One by one, 9 crystals of three elements are calculated with Hartree-Fock in VASP, with the goal of finding a cohesive energy of 2.21 eV/atom within 0.04 eV/atom. Structural relaxation had been carried out beforehand with r2SCAN, and these structures were used without change. We start from the mean atomic mass of the candidates, which is known and listed here.

```
candidate        mean atomic mass (u)
SrCa2O3 (Immm)                  35.96
Be4S3O (P-43m)                  18.53
Al3InP4 (Amm2)                  39.96
B6SbP5 (P31m)                   28.46
GaAgO2 (P3m1)                   52.40
AlCuS2 (R-3m)                   38.66
Be4Se3O (P-43m)                 36.12
AlAgS2 (P3m1)                   49.74
TeSeO6 (R-3)                    37.82
```

Earlier results give a useful pointer here: among crystals of three elements, those with a higher mean atomic mass tend, in most cases, to have a lower cohesive energy.

The search starts with Be4S3O, whose cohesive energy is found to be 3.43 eV/atom.

This is too high, so a crystal with a higher mean atomic mass is chosen next: SrCa2O3, with a mean atomic mass of 35.96 u. It gives 3.35 eV/atom.

Since the value is too high, we move to a crystal with a higher mean atomic mass, namely AlAgS2 at 49.74 u. Its result is 2.33 eV/atom.

A straight line through the last two results puts the target at a mean atomic mass of about 51.36 u. Among the remaining candidates, GaAgO2 comes nearest, at 52.40 u, and it gives 2.23 eV/atom.

This crystal is therefore the one being looked for, and the search stops.